The question was at which biaxial strain in the (0001) plane the density of Ta2NbMoP4 (P3m1) reaches 8.88 g/cm³, within 0.03 g/cm³. I answered it with r2SCAN calculations in VASP. Only 0, +1.5, +3 and +4.5 % are available as settings for these runs.

At 0 %, the first result was 9.04 g/cm³. With the current value too high, and given that stretching a crystal usually lowers its density, the sensible next step was +3 %. It produced 8.70 g/cm³. Drawing a straight line through the last two results puts the target near +1.4 %, so I went to the closest setting, +1.5 %, and got 8.87 g/cm³. Since that falls inside the tolerance, no further runs were needed. In total it took three runs.

In case it helps, the table below has each of these runs, in the order they were made.

```
strain (%)  density (g/cm³)
0                      9.04
3                      8.70
1.5                    8.87
```